The question here is at which biaxial strain in the (0001) plane the density of InAg4 (P-6m2) reaches 9.985 g/cm³, within 0.020 g/cm³. We answer it with PBEsol calculations in the unnamed plane-wave code. Runs can be done at 0, +1.2, +2.4 and +3.6 %, but not at any setting in between or beyond.

We start at 0 % and get 10.132 g/cm³. So far the value is too high. Since stretching a crystal usually lowers its density, the next setting to try is +2.4 %, which gives 9.854 g/cm³. From a straight line through the two latest results, the target should be reached at about +1.3 %. Running at +1.2 %, the nearest option, gives 9.996 g/cm³. That is close enough to the target of 9.985 g/cm³, so the search ends after three runs.